With PBE in the unnamed code, 16 crystals of space group R3m are calculated one at a time until a maximum zone-centre phonon frequency without LO shift within 20 cm⁻¹ of 511 cm⁻¹ is found.

Below is the known mean atomic mass of every candidate.

```
candidate    mean atomic mass (u)
GaInCdO4                     51.6
In4CdAs4O                    88.7
ZnBe3Se3S                    45.2
ZrC                          51.6
ZnCdO2                       52.4
CdPbTeS                     119.8
Zr2HfNb2N5                   61.7
Al2Ga3P5                     41.8
Zn2Cd2Te3Se                 102.2
GaIn4Sb5                    113.8
Ge4SeS7                      49.5
CdHgS2                       94.3
AlGaPN                       35.4
Al2Ga3SbAs4                  68.5
Al2CS                        24.5
NaLaSeO                      64.2
```

Within crystals of space group R3m, the mean atomic mass and the maximum zone-centre phonon frequency without LO shift have so far tended to move in opposite directions, those with a higher mean atomic mass mostly having a lower maximum zone-centre phonon frequency without LO shift. This informs the selection. The first candidate is AlGaPN, and its maximum zone-centre phonon frequency without LO shift comes out at 612 cm⁻¹. This is too high, so a crystal with a higher mean atomic mass is taken next: ZnCdO2, with 52.4 u. It gives 511 cm⁻¹. The search stops at ZnCdO2, whose result of 511 cm⁻¹ meets the target. Total: two runs.